Which of 8 crystals of space group R-3m has a basal-plane Drude plasma energy of 4.33 eV, within 0.20 eV? To answer this, candidates are calculated one after another using PBE in VASP 6.6.1. Earlier calculations give the following values of Fermi velocity for the candidates.

| candidate | mean Fermi velocity (×10⁵ m/s) |
|---|---|
| CoMo | 4.16 |
| Ca2N | 4.60 |
| RhMo | 5.83 |
| HfTiSi2 | 4.03 |
| TiTaGe2 | 3.98 |
| CoPtO2 | 5.37 |
| IrMo | 6.23 |
| NbAlC2 | 6.73 |

Earlier results for crystals of space group R-3m show that those with a higher Fermi velocity mostly have a higher basal-plane Drude plasma energy, and this guides the choice of candidates.

A first calculation, for IrMo, returns 8.62 eV. This is too high, so a crystal with a lower Fermi velocity comes next: CoMo, whose Fermi velocity is 4.16 ×10⁵ m/s. It gives 7.73 eV. With the value above the target, a candidate with a lower Fermi velocity is needed, and TiTaGe2 (3.98 ×10⁵ m/s) gives 4.25 eV. With this the search is complete after three runs: this is the crystal required.